To find the share of Lu replaced by Sc that brings the lattice parameter b of Lu3TaO7 (C222_1) to 10.309 Å within 0.020 Å, runs with PBEsol in VASP 6.6.1 are made at several settings. Runs could be performed at 0, 33.3, 66.7, 83.3 and 100 % and at no other settings.

Starting at 33.3 %, the value obtained is 10.159 Å. The value falls short of the target, and with only one run the direction is unknown. A second run at 0 % gives 10.305 Å. Since this is within the tolerance of the target value, the search was complete after two runs.